Finding the biaxial strain in the (001) plane at which IrRe3 (I4/mmm) reaches a target volume per atom

The question: at which biaxial strain in the (001) plane does the volume per atom of IrRe3 (I4/mmm) reach 14.621 Å³, within 0.040 Å³? We answer it with MACE-MPA-0 calculations in MACE. Runs are possible only at -2, -1, 0, +1 and +2 %.

First run: 0 %. Result: 14.813 Å³.

The current result is too high. We know that stretching a crystal usually gives it more volume. So we move to −2 %. The result there is 14.453 Å³.

The linear estimate from the last two runs is about −1.1 %. We take −1 %, the closest available setting. The result is 14.630 Å³.

This is within the tolerance. The search ends after three runs.